**The pressure at which Zr (hcp) reaches a chosen minimum optical phonon frequency**

The target is a minimum optical phonon frequency of 61.8 cm⁻¹ for Zr (hcp), with a tolerance of 0.5 cm⁻¹, and the setting to be varied is the pressure. The calculations are done with optB86b-vdW in VASP. Only the settings 0, 2, 4 and 6 GPa are available for the runs.

The first calculation, at 0 GPa, gives 71.9 cm⁻¹.

The search began at one of the two extreme settings, and the value obtained there was too high. This leaves only the settings on a single side as options, and 2 GPa was run next. It gave 69.0 cm⁻¹.

The last two runs define a straight line that crosses the target at about 7.0 GPa. Of the available settings, 6 GPa is closest, and it yields 62.0 cm⁻¹.

The value now agrees with the target of 61.8 cm⁻¹ within the tolerance, and the search is complete after three runs.